Using r2SCAN in the unnamed plane-wave code, we searched for the pressure at which RbGeI3 (cubic perovskite) has a mean nearest-neighbour distance of 3.19 Å, within 0.01 Å. Only 0, 0.5, 1, 1.5 and 2 GPa are available as settings for the runs.

We started at 1.5 GPa. This gives 3.14 Å. The current result is too low. Because pressure usually brings the atoms closer together, the search moved to 0.5 GPa, which gave 3.19 Å. This meets the target within the tolerance. The search required two runs.